To locate the share of S replaced by Se that brings the Debye temperature of CdS (rock salt) to 249 K (tolerance 3 K), we carried out a series of MACE-MPA-0 calculations with MACE. Calculations are available only at the following settings: 0, 25, 50, 75 and 100 %.

An initial calculation at 50 % yields 255 K. This lies above the target. A second run at 25 %, needed to determine the direction of change, yields 268 K. The previous change moved the value away from the target. A run on the opposite side, at 75 %, yields 241 K. Between the neighbouring settings 50 % and 75 %, the computed values enclose the target of 249 K, yet both lie outside the tolerance. The best available result is therefore that of 50 %, 255 K. On linear interpolation, the target would be reached at approximately 61 %.